At which share of As replaced by P does the lattice parameter a of ScAs (rock salt) come to 5.375 Å, within 0.008 Å? To answer this, PBEsol calculations are run in VASP at several settings. Only the settings 0, 25, 50, 75 and 100 % can be computed.

A first run is made at 0 %. It gives 5.417 Å.

The first run used the setting at one end of the available range, and its result was too high. Only settings on one side of it remain, so the next run uses 25 %, which gives 5.378 Å. That is close enough to the target of 5.375 Å, and the search stops after two runs.